This exercise finds the pressure giving SrSnBr4 (P4/nmm) a density of 5.06 g/cm³, within 0.03 g/cm³. All runs are r2SCAN+rVV10 calculations in VASP 6.6.1. The choice of settings is limited to 0, 1, 2, 3 and 4 GPa.

Starting at 0 GPa gives 4.67 g/cm³. So far the result is too low. We know that pressure raises the density. This points to 1 GPa as the next setting, which gives 4.87 g/cm³. A straight line through the last two points hits the target at about 1.9 GPa. At 2 GPa, the closest available, we obtain 5.04 g/cm³. The result lies within the tolerance, and the target of 5.06 g/cm³ is met after three runs.